## Control of the share of Ta replaced by V to set the lattice parameter a of Ta2O5 (Pmmn)

At which share of Ta replaced by V does Ta2O5 (Pmmn) attain a lattice parameter a of 3.7823 Å (tolerance 0.0030 Å)? This is addressed with PBEsol calculations performed in the unnamed plane-wave code. Calculations are available only at the following settings: 0, 6.25, 12.5 and 25 %.

At 12.5 %, the initial calculation yields 3.8103 Å.

The result is above the target. A single run does not indicate the direction, so 25 % is tested next, giving 3.7832 Å. As this is within tolerance of the target value, no further runs are needed.